## Searching crystals with the half-Heusler structure for a target minimum optical phonon frequency

Target: a minimum optical phonon frequency of 99 cm⁻¹, tolerance 5 cm⁻¹, among 9 crystals with the half-Heusler structure. The calculations use PET-OMat-S in UPET and treat one candidate at a time.

From earlier calculations, the candidates have the following bulk moduli:

```
candidate  bulk modulus (GPa)
HfNiSi                 159.64
AlCuIr                 159.35
BaSrSi                  23.44
NbFeSb                 144.90
TaTlPt                 145.83
HfPtGe                 149.27
TiCoP                  182.78
MgAgSn                  53.13
ScPdSb                 101.86
```

For crystals with the half-Heusler structure, earlier results link a higher bulk modulus to a higher minimum optical phonon frequency in most cases. The search uses this to pick candidates.

The search begins with ScPdSb, whose minimum optical phonon frequency is 161 cm⁻¹. The value is too high. Next comes MgAgSn, with a lower bulk modulus of 53.13 GPa, and it gives 127 cm⁻¹. The result exceeds the target. We move to a lower bulk modulus and pick BaSrSi (23.44 GPa), which gives 97 cm⁻¹. That is within the tolerance, so this crystal is the one sought. The search stops here.